The question was which of these 10 crystals that contain cadmium reaches a maximum zone-centre phonon frequency without LO shift of 378.35 cm⁻¹, give or take 20.00 cm⁻¹. I worked through them one by one with MACE-MPA-0 in MACE. The table below lists the volume per atom of each candidate, which I took from earlier calculations.

| candidate | structure | volume per atom (Å³) |
|---|---|---|
| Mg2CdSb2 | P-3m1 | 27.9 |
| GaCd2Ni3 | P4/mmm | 14.4 |
| AlInCdO4 | R3m | 12.7 |
| Zn2Cd3GeO6 | P3m1 | 14.9 |
| ZnCdSnO3 | Pmm2 | 17.9 |
| Mg2Zn2CdS5 | Imm2 | 22.5 |
| CdTe | wurtzite | 36.9 |
| Ba2CdGeO5 | Pmm2 | 17.6 |
| ZnCdTe2 | R3m | 33.2 |
| MgZn4CdSe6 | C2 | 25.3 |

For crystals that contain cadmium, previous results suggest that a larger volume per atom tends to mean a lower maximum zone-centre phonon frequency without LO shift, and I picked candidates accordingly. The first candidate was Ba2CdGeO5. Its maximum zone-centre phonon frequency without LO shift is 742.59 cm⁻¹. Too high. Next I took ZnCdTe2, whose volume per atom is larger (33.2 Å³), and got 157.85 cm⁻¹. The last two points, on a straight line, suggest a volume per atom of about 27.3 Å³. Among those left, Mg2CdSb2 is nearest with 27.9 Å³. It came out at 222.82 cm⁻¹. As the last result was too low, the search moved to a smaller volume per atom and took Mg2Zn2CdS5 (22.5 Å³), giving 370.33 cm⁻¹. So this is the crystal I was looking for, and I stopped after four runs.